The search covers 12 crystals of space group C2/m, looking for one with a net spin moment per atom of 0.957 μB, within 0.090 μB. Each candidate is calculated separately with r2SCAN in VASP. The structures themselves come from an earlier relaxation with PBEsol. From earlier calculations, the density of states near the Fermi level of each candidate is already known:

\begin{tabular}{lr}
\hline
candidate & DOS within 0.2 eV of the Fermi level (states/eV per atom) \\
\hline
AlRuSb2O6 & 0.19 \\
CoNi4 & 1.10 \\
NiPd & 1.10 \\
ScFeBi2O6 & 0.09 \\
CoNi6 & 1.02 \\
Cr3Se4 & 0.24 \\
Ni2PdPt & 0.66 \\
MnFe2Co & 0.91 \\
MnCrB8 & 0.10 \\
CaHfMn4Si4 & 0.49 \\
VBiTe4 & 0.73 \\
Fe6Ru & 0.67 \\
\hline
\end{tabular}

Among crystals of space group C2/m, a higher density of states near the Fermi level has mostly gone with a larger net spin moment per atom in earlier results, and the search uses this to pick candidates.

For VBiTe4, the first candidate, the result is 0.254 μB. Since the result is too low, the search turns to CoNi4, whose density of states near the Fermi level is higher at 1.10 states/eV per atom. Its result is 0.918 μB. This is the crystal the search was looking for, found after two runs.